We look for the pressure at which SrZrFe4 (F-43m) has a volume per atom of 15.062 Å³. A result within 0.100 Å³ of this counts as a match. All runs use PBE in Quantum ESPRESSO. Only the following settings are open to us for calculations: 0, 4, 8, 12 and 16 GPa. Any answer must come from one of these.

The first run, at 0 GPa, gives 16.277 Å³. Let us use what we know from physics. The current value is too high, and pressure lowers the volume per atom. That points us toward 8 GPa, and the calculation gives 15.029 Å³. This is close enough to the target of 15.062 Å³, so the search ends after two runs.